The question here is at which strain along [001] under uniaxial stress the volume per atom of In7Pd3 (Im-3m) reaches 21.67 Å³, within 0.02 Å³. I answer it with calculations using r2SCAN in VASP. The setup allows runs at -1.2, 0, +1.2 and +2.4 %, with no settings in between or beyond these.

I start at -1.2 %, which gives 21.43 Å³. So far the result is too low. It is known that stretching a crystal usually gives it more volume. That points to +1.2 % as the next setting, and it gives 21.66 Å³. The target of 21.67 Å³ is now met within the tolerance, so the search ends after two runs.